Matching a target mean nearest-neighbour distance within crystals of three elements

I look for a mean nearest-neighbour distance of 1.98 Å, within 0.04 Å, among 13 crystals of three elements. Each candidate is calculated separately with LDA in SIESTA. The table gives the known mean atomic mass of every candidate.

```
candidate,mean atomic mass (u)
Li3ICl2 (I4/mmm),36.44
Mg3ZnO4 (P-6m2),25.29
InTlBi2 (P4/mmm),184.29
MgCdF4 (Cmmm),35.45
Na7LiSe4 (P-43m),40.31
SnTeS (R3m),92.79
Bi8TeSe3 (P3m1),169.70
ReTeS (P6_3mc),115.29
InTlS2 (R-3m),95.83
ZnPbS2 (R-3m),84.17
MgCdSe2 (I-42d),73.66
WMoC2 (P-3m1),75.95
NbWTe4 (Cm),131.19
```

Among crystals of three elements, a higher mean atomic mass has mostly gone with a larger mean nearest-neighbour distance in earlier results. This guides my choice.

The first calculation, for Bi8TeSe3, gives 3.03 Å. That is above the target. Next is Mg3ZnO4, with a lower mean atomic mass of 25.29 u. Result: 1.99 Å. That is the crystal sought. I needed two runs to find it.